The question here is what strain along [1-100] under uniaxial stress brings the density of Zn6Te5Se (P3m1) to 5.726 g/cm³, to within 0.005 g/cm³. Calculations with PBEsol in VASP 6.6.1 answer it. The settings we could run are -2, -1, 0, +1 and +2 %. Nothing in between was computed.

Run 1 at 0 % comes out at 5.679 g/cm³.

The value so far is too low. Since stretching a crystal usually lowers its density, the next run goes to -2 %, which gives 5.729 g/cm³.

That meets the target of 5.726 g/cm³ within the tolerance. The search is finished.

An interpolation between runs puts exactly 5.726 g/cm³ at about -1.88 %.